This search goes through 9 crystals that contain gallium to find one with a mean nearest-neighbour distance of 2.618 Å, within 0.030 Å. The mean nearest-neighbour distance is calculated with LDA in SIESTA 5.4.2, one candidate at a time.

The following table shows the mean atomic mass of each candidate, known in advance.

| candidate | structure | mean atomic mass (u) |
|---|---|---|
| GaAuS2 | I-42d | 83 |
| GaIn5AsN5 | Cm | 66 |
| Ga3SbAs2 | Cm | 80 |
| Sc2GaN3 | Cmc2_1 | 34 |
| GaInP2 | R3m | 62 |
| Mn2GaNiN | P4/mmm | 50 |
| GaSb | wurtzite | 96 |
| GaSbTeSe2 | R3m | 95 |
| GaInAsN | Pc | 68 |

Earlier results for crystals that contain gallium show that those with a higher mean atomic mass mostly have a larger mean nearest-neighbour distance. We can use this to guide the choice.

1. Starting with GaInP2, the calculation yields 2.394 Å.
2. This is too low, so a crystal with a higher mean atomic mass is taken next: GaAuS2, with 83 u. It gives 2.335 Å.
3. Here GaAuS2 breaks the rule of thumb, since its result lies further from the target. This shows that mean atomic mass is not everything, so we keep searching. Because the result is too low, we choose GaSb, whose mean atomic mass of 96 u is higher. Its result is 2.630 Å.

That value is close enough to the target of 2.618 Å, and this crystal is the one the search was after. It took three runs.